# Search for a chosen surface energy among films with (10-10) faces

Which of 11 films with (10-10) faces has a surface energy of 1.368 J/m², within 0.080 J/m²? The surface energy is calculated for one candidate at a time, with PBEsol in VASP.

For each candidate, the mean nearest-neighbour distance was calculated earlier. These values appear below.

```json
[
  {"candidate": "Cu2Ag(10-10)", "crystal structure": "P-3m1", "film": "11.7 Å", "mean nearest-neighbour distance (Å)": 2.507},
  {"candidate": "InN(10-10)", "crystal structure": "wurtzite", "film": "12.3 Å", "mean nearest-neighbour distance (Å)": 2.110},
  {"candidate": "AlNi(10-10)", "crystal structure": "R-3m", "film": "7.0 Å", "mean nearest-neighbour distance (Å)": 2.360},
  {"candidate": "AlN(10-10)", "crystal structure": "wurtzite", "film": "5.4 Å", "mean nearest-neighbour distance (Å)": 1.795},
  {"candidate": "RhB(10-10)", "crystal structure": "NiAs type", "film": "5.8 Å", "mean nearest-neighbour distance (Å)": 2.047},
  {"candidate": "Al5GaN6(10-10)", "crystal structure": "P31m", "film": "14.1 Å", "mean nearest-neighbour distance (Å)": 1.865},
  {"candidate": "Mg3Zn2CdTe6(10-10)", "crystal structure": "P31m", "film": "20.1 Å", "mean nearest-neighbour distance (Å)": 2.677},
  {"candidate": "AlInAs2(10-10)", "crystal structure": "P-3m1", "film": "6.7 Å", "mean nearest-neighbour distance (Å)": 2.647},
  {"candidate": "ZrRuP(10-10)", "crystal structure": "P-62m", "film": "11.1 Å", "mean nearest-neighbour distance (Å)": 2.502},
  {"candidate": "ScHf5(10-10)", "crystal structure": "P-62m", "film": "9.5 Å", "mean nearest-neighbour distance (Å)": 3.007},
  {"candidate": "AlSb(10-10)", "crystal structure": "wurtzite", "film": "3.8 Å", "mean nearest-neighbour distance (Å)": 2.630}
]
```

Earlier results for films with (10-10) faces show that those with a larger mean nearest-neighbour distance mostly have a lower surface energy. This trend guided the choice of candidates.

The search starts with Mg3Zn2CdTe6(10-10). The result is 0.297 J/m². The result is below the target. So the next candidate has a smaller mean nearest-neighbour distance: InN(10-10), at 2.110 Å. It gives 1.359 J/m². The crystal meets the condition. The search took two runs.